We want to find the pressure at which the band gap of ZnTe (wurtzite) comes to 2.31 eV, to within 0.02 eV, using GLLB-SC calculations in GPAW 26.7.0. The crystal structures were relaxed beforehand with PBEsol, a different method from the one used for these values. We can run the calculation at 0, 1.5, 3 and 4.5 GPa, but not at settings between these values.

Our first calculation was done at 4.5 GPa. It gives 2.54 eV. The first run already used the setting at the end of the range, and its value came out too high. Only settings on one side remain, so the next run used 1.5 GPa, which gave 2.30 eV. The value is within the tolerance, and we stopped the search at this point, after two runs in total.